Problem: which of 10 films with (0001) faces has an ionisation energy of 5.91 eV, within 0.10 eV? I calculate the ionisation energy with LDA in SIESTA, one candidate at a time. From earlier calculations, the candidates have the following band gaps.

\begin{tabular}{lrrr}
\hline
candidate & crystal structure & film & band gap (eV) \\
\hline
Sb(0001) & R-3m & 3.7 Å & 0.9 \\
Si3N4(0001) & P6\_3/m & 7.3 Å & 1.7 \\
MgO(0001) & – & 11 Å, Mg at the surface & 3.4 \\
Na3Bi(0001) & P6\_3/mmc & 9.6 Å & 0.2 \\
In2O3(0001) & R-3c & 4.9 Å & 1.3 \\
Rh2O3(0001) & R-3c & 9.3 Å & 0.4 \\
GeO2(0001) & – & 10 Å, O at the surface & 3.5 \\
Ge5S4O6(0001) & – & 10 Å, S at the surface & 1.3 \\
Mg3Zn2O5(0001) & – & 11 Å, Zn at the surface & 2.3 \\
Na3P(0001) & P6\_3/mmc & 8.8 Å & 0.7 \\
\hline
\end{tabular}

Earlier results for films with (0001) faces show that those with a larger band gap mostly have a higher ionisation energy. I use this to choose the next candidate. I start with GeO2(0001), whose ionisation energy comes out as 8.46 eV. To bring the value down I need a smaller band gap, so I calculate Si3N4(0001) (1.7 eV) and find 5.91 eV. With this I have found the crystal for the target of 5.91 eV after two runs.